Sought: the biaxial strain in the (010) plane that gives TiVN2 (Pmm2) a volume per atom of 8.99 Å³ ± 0.02 Å³. Method: LDA. Program: VASP 6.6.1. Calculations are available only at -1, 0, +1 and +2 %.

At 0 %, the calculation yields 8.75 Å³. It is known that stretching a crystal usually gives it more volume. As the value so far is too low, the search continued with +1 %. The result was 8.87 Å³. The straight line through the previous two results meets the target at roughly +2.0 %, so the next run is at +2 %, the closest setting available. It gives 9.00 Å³. This is within the tolerance of the target, and the search ends.

All runs described above are listed below in the order in which they were carried out.

```
strain (%)  volume per atom (Å³)
0                           8.75
1                           8.87
2                           9.00
```